## Which of the films with (100) faces that contain fluorine has the wanted ionisation energy

Here I look among 11 films with (100) faces that contain fluorine for one with an ionisation energy of 9.865 eV within 0.200 eV, calculating each candidate in turn with r2SCAN in VASP.

Here is the band gap of each candidate as known from earlier calculations.

| candidate | crystal structure | film | band gap (eV) |
|---|---|---|---|
| BaClF(100) | P4/nmm | 4.3 Å | 6.32 |
| NaBF4(100) | Cmcm | 10.2 Å | 8.96 |
| SrBrF(100) | P4/nmm | 6.3 Å | 4.43 |
| BaCdAsF(100) | P4/nmm | 6.6 Å | 0.90 |
| BaCdSbF(100) | P4/nmm | 6.8 Å | 0.65 |
| BaSrF4(100) | P4/nmm | 8.4 Å | 6.31 |
| KHF2(100) | I4/mcm | 5.5 Å | 7.93 |
| CaZnBiF(100) | P4/nmm | 4.2 Å | 0.44 |
| YOF(100) | P4/nmm | 9.5 Å | 4.20 |
| SrAgSF(100) | P4/nmm | 4.0 Å | 1.58 |
| SrZnAsF(100) | P4/nmm | 4.1 Å | 1.29 |

Earlier results for films with (100) faces that contain fluorine show that those with a larger band gap mostly have a higher ionisation energy. I use this to choose the next candidate.

1. For SrBrF(100), my first candidate, I obtain 5.667 eV.
2. To bring the value up I need a larger band gap, so I calculate KHF2(100) (7.93 eV) and find 8.893 eV.
3. Since that falls short, I pick NaBF4(100), with the larger band gap of 8.96 eV. Its result is 9.947 eV.

With this I have found the crystal for the target of 9.865 eV after three runs.